Which of 13 crystals that contain ruthenium has a Fermi velocity of 5.2 ×10⁵ m/s, within 0.2 ×10⁵ m/s? The Fermi velocity is calculated with PBE in PySCF 2.15.1, one candidate at a time. Geometries: relaxed earlier with PBEsol. The candidates are listed with their known mean atomic masses:

```
candidate   structure  mean atomic mass (u)
AgRu3          P4/mmm                   103
PtRu3      Cu3Au type                   125
IrRu           P4/mmm                   147
FeCoRuSi        F-43m                    61
TiAlNiRu         P4mm                    59
HgRu2Si        P4/mmm                   108
NiRu        CsCl type                    80
RuSi        rock salt                    65
AlRu        CsCl type                    64
Ti2AlRu        P4/mmm                    56
RuMo          WC type                    99
CuRu3          P4/mmm                    92
MnCoRuSi        F-43m                    61
```

For crystals that contain ruthenium, a higher mean atomic mass has mostly been found together with a higher Fermi velocity in earlier results. The next candidate was selected on this basis. NiRu is calculated first: 4.3 ×10⁵ m/s. The value falls short of the target. A higher mean atomic mass is chosen, that of RuMo (99 u), giving 5.2 ×10⁵ m/s. This matches the target within the tolerance, and the search ends with this crystal.